Band gap among crystals that contain indium

Which of 13 crystals that contain indium has a band gap of 2.474 eV, within a tolerance of 0.100 eV? To answer this, the band gap is computed for each candidate in turn with HSEsol in the unnamed plane-wave code. The crystal structures used in these calculations had previously been relaxed with PBEsol. For all candidates, the mean atomic mass is available beforehand and appears in the table that follows.

| candidate | structure | mean atomic mass (u) |
|---|---|---|
| GaInCu2Se4 | I-4 | 78.44 |
| Sc3InN4 | R-3m | 38.21 |
| Sc3In2N5 | C2/m | 43.45 |
| In3AsPN | P3m1 | 77.39 |
| Y4AlGaIn4N10 | Pm | 52.58 |
| BaMn2In2 | I4/mmm | 95.37 |
| Al2In3Sb5 | Imm2 | 100.72 |
| In4BSb3As2 | R3m | 98.52 |
| Al2In3As5 | Imm2 | 77.30 |
| Sc2GaIn2N5 | Cm | 45.93 |
| InN | Pa-3 | 64.41 |
| Al3In2As3P2 | Imm2 | 59.73 |
| GaInSbAs | R3m | 95.31 |

Among crystals that contain indium, previous calculations indicate that a higher mean atomic mass generally accompanies a smaller band gap. The search is directed accordingly.

For GaInSbAs, the first candidate, the band gap is found to be 0.413 eV. This result is too low, so a crystal with a lower mean atomic mass is taken next: Y4AlGaIn4N10, whose mean atomic mass is 52.58 u. It gives 2.489 eV. This crystal thus satisfies the condition of the search, which ends here.